## Matching a wanted maximum zone-centre phonon frequency without LO shift among crystals of four elements

Among 15 crystals of four elements, we search for one with a maximum zone-centre phonon frequency without LO shift of 881.3 cm⁻¹, within 20.0 cm⁻¹, calculating each candidate in turn with PBEsol in the unnamed code.

From earlier calculations, the mean nearest-neighbour distance of each candidate is known. The values are as follows.

| candidate | mean nearest-neighbour distance (Å) |
|---|---|
| MgZr2N3Cl (P4/mmm) | 2.2128 |
| BaTiAl2O6 (R32) | 1.9197 |
| Li2In2SeS3 (C2) | 2.4433 |
| ZnCd5Te4Se2 (P3m1) | 2.6890 |
| Ca3Ag3Sb2P (P-6) | 2.8157 |
| Sr2MgMoO6 (I4/m) | 2.0593 |
| SrCuSO (Cmcm) | 2.1358 |
| TiTaNb2C2 (P3m1) | 2.1591 |
| Al6SbAsP4 (Cm) | 2.3964 |
| TiNbWSi6 (P2) | 2.5286 |
| AlGaInAs3 (P3m1) | 2.4790 |
| VWSi2Ge2 (P4/mmm) | 2.6142 |
| Hf2SiSnO8 (Immm) | 1.9071 |
| AlCdNO (Pmc2_1) | 1.9208 |
| ZrHfGe2O8 (I-4m2) | 1.8124 |

For crystals of four elements, earlier results link the two properties in opposite directions: where the mean nearest-neighbour distance is larger, the maximum zone-centre phonon frequency without LO shift is mostly lower. That pattern steers the search.

BaTiAl2O6 goes first, with a maximum zone-centre phonon frequency without LO shift of 787.9 cm⁻¹. To raise the value, we try ZrHfGe2O8, with a mean nearest-neighbour distance of 1.8124 Å, which is smaller. It returns 886.9 cm⁻¹. This is the crystal the search is after, found after two runs.